## Which of the crystals of three elements has the wanted estimated Vickers hardness?

Question: which of these 12 crystals of three elements reaches an estimated Vickers hardness of 6.2 GPa, within 0.1 GPa? We answer it with PBEsol in SIESTA, one candidate per run. We already know the bulk modulus of every candidate from earlier calculations:

```
candidate          bulk modulus (GPa)
Al4As3P (Pmm2)                   75.4
In2SbAs (P-4m2)                  47.9
Al3SbAs2 (P3m1)                  63.6
AlGa2As3 (I-4m2)                 70.7
Ga2SbP (P3m1)                    61.6
Si4Ge3C (P-43m)                  97.0
Ga3InAs4 (P-43m)                 52.9
In5Sb3As2 (I-4m2)                46.6
InAlSb2 (P-4m2)                  48.4
AlIn3P4 (P-43m)                  70.3
In3As2P (I-4m2)                  59.6
AlGa2Sb3 (I-4m2)                 52.8
```

This rule holds for crystals of three elements in earlier results: if the bulk modulus is higher, the estimated Vickers hardness is mostly higher too. It guides the search. We start with In3As2P. Its estimated Vickers hardness comes out as 4.2 GPa. The result is too low. Next comes a crystal with a higher bulk modulus. We take Al4As3P (75.4 GPa) and get 6.3 GPa. This is the crystal we were looking for.